The task is to find the biaxial strain in the (0001) plane that brings the density of In2SbP (P3m1) to 5.459 g/cm³, within 0.008 g/cm³, using LDA in VASP 6.6.1. The runs available to us cover -1, -0.5, 0, +0.5 and +1 %, and nothing in between.

The first run, at +0.5 %, gives 5.422 g/cm³. So far the result is too low. We know that stretching a crystal usually lowers its density. That points us to 0 %, which comes out at 5.461 g/cm³. So we are within the tolerance of the target and can stop here.